At what biaxial strain in the (10-10) plane does the in-plane stress of Ba2LaTaO6 (R-3) reach 1.9 GPa, to within 0.4 GPa? We answer this with calculations using HSE06 in the unnamed plane-wave code. Only the settings -2.4, -1.2, +1.2 and +2.4 % can be computed. Intermediate values are not available.

The opening run is made at −1.2 %, and it returns −2.0 GPa. As the current value is too low and more stretching needs more tensile stress, the search moves to +2.4 %. This gives 3.8 GPa. The straight line through the last pair of points crosses the target at about +1.2 %, so the next run is at +1.2 %, the nearest setting. It yields 1.9 GPa. This meets the target of 1.9 GPa within the tolerance, and the search ends after three runs.